At which pressure does the volume per atom of HfSnPb2O6 (P4/mmm) come to 13.30 Å³, within 0.03 Å³? This is answered with calculations using LDA in SIESTA. At settings other than 0, 2.5, 5 and 10 GPa, no runs could be done.

The search begins at 0 GPa, and the result there is 13.47 Å³. Up to this point the value was too high. It is known that pressure lowers the volume per atom, so the search moved to 5 GPa and obtained 13.13 Å³. The last two runs give a linear estimate of about 2.5 GPa. The nearest setting to this is 2.5 GPa, where the result is 13.30 Å³. The result lies close enough to 13.30 Å³ to count as a match, and the search stopped here.

The table below lists all runs described above, in the order in which they were made.

```
pressure (GPa)  volume per atom (Å³)
0                              13.47
5                              13.13
2.5                            13.30
```